**Candidates among crystals that contain copper for a wanted minimum direct gap**

Here is how I searched 11 crystals that contain copper for a minimum direct gap of 2.40 eV, within 0.08 eV. The runs used AM05 in VASP, one candidate at a time.

Earlier calculations give the mean nearest-neighbour distance for each candidate:

```
candidate,structure,mean nearest-neighbour distance (Å)
Cs2CuAuO2,C2/m,2.254
ScCuS2,I-42d,2.335
AlCuO2,P6_3/mmc,1.870
InCuGeSe4,I-4,2.425
Na2LiCuSe2,P-6m2,2.643
Ga3CuP2Te2,P-4m2,2.438
Zn2GaCuTe4,I-42m,2.588
Na2LiCuTe2,P-6m2,2.831
Ga3CuP2S2,P-4m2,2.315
CuScO2,P6_3/mmc,1.892
Na2LiCuS2,P-6m2,2.523
```

I chose by mean nearest-neighbour distance. In earlier results for crystals that contain copper, crystals with a larger mean nearest-neighbour distance mostly have a smaller minimum direct gap.

Ga3CuP2S2 came first, with a result of 0.76 eV. That is too low, so I picked a crystal with a smaller mean nearest-neighbour distance: CuScO2, at 1.892 Å. It gave 2.37 eV. This one fits, so I stopped here.